## Candidates among crystals that contain indium with a prescribed estimated Vickers hardness

We sought, among 12 crystals that contain indium, one with an estimated Vickers hardness of 3.7 GPa, within 0.1 GPa. The estimated Vickers hardness was calculated for one candidate at a time, using PBEsol in the unnamed code. For each candidate, the table below lists the mean nearest-neighbour distance from earlier calculations.

```
candidate,mean nearest-neighbour distance (Å)
GaIn2P3 (P3m1),2.45
Al4GaInAs2P4 (C2),2.40
AlIn3As3N (P3m1),2.40
AlGa2In2Sb5 (R3m),2.69
Al3GaInAs5 (R3m),2.47
AlGa2InSb4 (Pmm2),2.68
AlIn4As2P3 (R3m),2.51
InAlSb2 (R3m),2.70
Al3GaInP5 (R3m),2.38
Al3GaInSb5 (R3m),2.67
AlGaIn2Sb3As (Cm),2.60
Ga7InSb8 (F-43m),2.66
```

Guided by earlier results for crystals that contain indium, candidates were chosen on the basis that a larger mean nearest-neighbour distance mostly goes with a lower estimated Vickers hardness among them. We began with AlGaIn2Sb3As, whose estimated Vickers hardness comes out as 3.9 GPa. Being too high, the value calls for a larger mean nearest-neighbour distance. For Ga7InSb8, with 2.66 Å, the result is 4.1 GPa. Moving away from the target, the result of Ga7InSb8 shows that the mean nearest-neighbour distance is not the only relevant factor. We continued with further candidates. With the value above the target, we turned to InAlSb2, whose mean nearest-neighbour distance is larger at 2.70 Å, giving 3.7 GPa. No other candidates were needed, because this crystal meets the target of 3.7 GPa within the tolerance.